Which biaxial strain in the (0001) plane gives the wanted minimum direct gap for Sc2InN3 (P-3m1)

The question was which biaxial strain in the (0001) plane brings the minimum direct gap of Sc2InN3 (P-3m1) to 2.19 eV, give or take 0.01 eV. I answered it with PBE runs in Quantum ESPRESSO. The calculations can only be done at -0.8, 0, +0.8 and +1.6 %, so those are the values to pick from.

First I tried 0 %. The result was 2.14 eV.

The value was too low. With one point I didn't know the direction, so I tried +0.8 %. That gave 2.19 eV.

This lies within the tolerance of the target. The search took two runs.